# Search among crystals of space group C2 for a target band gap

Among 15 crystals of space group C2, one with a band gap of 1.53 eV within 0.20 eV is sought. PBEsol calculations in Quantum ESPRESSO 7.5 treat one candidate at a time.

Each candidate with its known mean atomic mass:

```
candidate      mean atomic mass (u)
Si2Ge3PbN8                       42
LiTaP3HO10                       28
Zr3Ge3N8                         43
TaNb3P4                          73
Al2GaIn2P5                       51
Ti7CrCN3                         37
LiAl4Cu3O8                       27
LaYTa2O8                         60
ZrSi2O6                          27
CsRbGeI3Br3                     101
ZrTi3Si4Ge4                      53
ZrHfTi2Si4Ge4                    64
KLiNb2O6                         33
TiWO5                            45
ZrHf2CN2                         81
```

Earlier results for crystals of space group C2 show that those with a higher mean atomic mass mostly have a smaller band gap. This trend guides the choice of candidates, and it applies only to crystals of space group C2.

TiWO5 comes first and gives 2.22 eV. Too high: the search moves to a higher mean atomic mass, choosing ZrTi3Si4Ge4 (53 u). The result is 0.00 eV. The next candidate, Al2GaIn2P5, has a lower mean atomic mass of 51 u and gives 1.57 eV. This crystal is the one that was looked for. No further candidates are checked.